**Picking out one of the crystals of space group R3m by its mean nearest-neighbour distance**

The task is to pick, from 10 crystals of space group R3m, one with a mean nearest-neighbour distance of 2.483 Å, allowing 0.040 Å either way. The mean nearest-neighbour distance of each candidate is calculated with MS2 in GPAW, one at a time.

The table below gives the known mean atomic mass of each candidate.

```
candidate  mean atomic mass (u)
GaAlP2                     39.7
BeCdSeS                    58.1
B2PN                       16.7
NaCNO                      16.3
Zn2TeSe                    84.3
Al2AsP                     40.0
ZnCdSeS                    72.2
Cd2TeSe                   107.8
Hg2TeSe                   151.9
CuAgCl2                    60.6
```

A useful guide here comes from earlier results for crystals of space group R3m. In these, a higher mean atomic mass is mostly found together with a larger mean nearest-neighbour distance, and we chose candidates accordingly.

1. We start with BeCdSeS. Its mean nearest-neighbour distance is 2.238 Å.
2. Since we are below the target, we look for a higher mean atomic mass. For Zn2TeSe it is 84.3 u, and the result is 2.494 Å.

That matches the target of 2.483 Å, and so this crystal is the one sought. The search took two runs in total.